The goal is to find the biaxial strain in the (0001) plane at which the mean nearest-neighbour distance of Si5Ge4C (R3m) comes to 2.271 Å, give or take 0.001 Å. The tool for this is SevenNet-0, run in SevenNet. The calculations could be run only at 0, +1, +2 and +3 %.

A first run at 0 % returns 2.263 Å.

The value stands too low at this point. Because stretching a crystal usually moves its atoms apart, the right move is clear. The search goes to +1 %. There it finds 2.271 Å. This result is close enough to the target of 2.271 Å. The search is over after two runs.